Target: a density of 4.14 g/cm³, within 0.08 g/cm³, among 10 crystals of space group R3m. Each candidate is calculated in turn with SevenNet-0 in SevenNet 0.13.0. The mean atomic mass of every candidate is already known and is listed below.

\begin{tabular}{lr}
\hline
candidate & mean atomic mass (u) \\
\hline
MgZnO2 & 30 \\
BaTiO2 & 54 \\
HgPbTeSe & 154 \\
Al3Ga2Sb5 & 83 \\
PrYO2F2 & 50 \\
MgSnSb2 & 97 \\
Ge3Sn & 84 \\
MgZnTe2 & 86 \\
ZnCd4Te4Se & 110 \\
CuBiSe2 & 108 \\
\hline
\end{tabular}

Earlier results for crystals of space group R3m show that those with a higher mean atomic mass mostly have a higher density. This guides the choice of candidates. BaTiO2 was calculated first and gives 4.86 g/cm³. Next, MgZnO2, picked for its lower mean atomic mass of 30 u because the last value was too high. It returns 4.09 g/cm³. Since this crystal fits, the search stops after two runs.